## Tuning the minimum direct gap of BaLiF3 (cubic perovskite) by strain along [001] under uniaxial stress

For BaLiF3 (cubic perovskite), the strain along [001] under uniaxial stress is varied until the minimum direct gap comes within 0.010 eV of 6.481 eV, with each setting calculated in GPAW at the WC level. Calculations can be performed only at 0, +1, +2 and +3 %.

Starting at 0 %, the first result is 6.558 eV. With the first run made at a limit of the range and its value too high, settings on only one side are left for consideration. +1 % is selected next. The result is 6.487 eV. This is within the tolerance around the target of 6.481 eV, and the search is ended after two runs.